### Search over pressure for a target volume per atom in SiO2 (Pa-3)

This section follows a search for the pressure that brings the volume per atom of SiO2 (Pa-3) to 7.312 Å³, with a tolerance of 0.007 Å³, based on PBEsol runs in CP2K 2026.2. Runs are available at 0, 1.5, 3 and 6 GPa and at no other settings, which means the setting in question can only be one of these.

The search begins at 0 GPa, where the result is 7.441 Å³. It is known that pressure lowers the volume per atom. With the current value too high, this pointed the search toward 3 GPa, and the run there gave 7.374 Å³. A straight line through the last two runs reaches the target at about 5.8 GPa, so the nearest available setting, 6 GPa, is taken next and gives 7.309 Å³. This lies within the tolerance, so the search ends here after three runs.